**Which of the crystals that contain aluminium has the mean nearest-neighbour distance we want**

Which of 15 crystals that contain aluminium has a mean nearest-neighbour distance of 2.103 Å, to within 0.020 Å? To find out, the mean nearest-neighbour distance is calculated for one candidate at a time with MACE-MPA-0 in MACE 0.3.16. For every candidate, the mean atomic mass is known in advance:

| candidate | structure | mean atomic mass (u) |
|---|---|---|
| Al3NiAg | P3m1 | 50 |
| Ga3AlN4 | C2/m | 37 |
| Zn2AlCuTe4 | I-42m | 91 |
| AlGa2InSbAs3 | Cm | 78 |
| AlIn3SbAsP2 | Cm | 79 |
| Al2Ga2AsP3 | Pm | 45 |
| AlGaAg2O4 | P-6m2 | 47 |
| AlGa3InAs5 | C2 | 73 |
| ZnAl2P2I2 | C2 | 62 |
| ScAl3O6 | R3 | 22 |
| LaAl4Bi3O12 | Im-3m | 53 |
| HfTaAlC | P-6m2 | 100 |
| Al2GaSb2As | P3m1 | 74 |
| AlGa2InPN3 | Cm | 44 |
| Ti2AlCu | Cmmm | 47 |

The choice is guided by what earlier results show for crystals that contain aluminium: those with a higher mean atomic mass mostly also have a larger mean nearest-neighbour distance. The search opens with Ti2AlCu, and the result is 2.748 Å. To bring the value down, the next choice has a lower mean atomic mass: ScAl3O6, at 22 u, giving 1.898 Å. From the last two results, the linear estimate is a mean atomic mass of about 28 u. Ga3AlN4 comes nearest among those not yet tried, with 37 u, and gives 2.090 Å. This crystal is the one the search set out to find.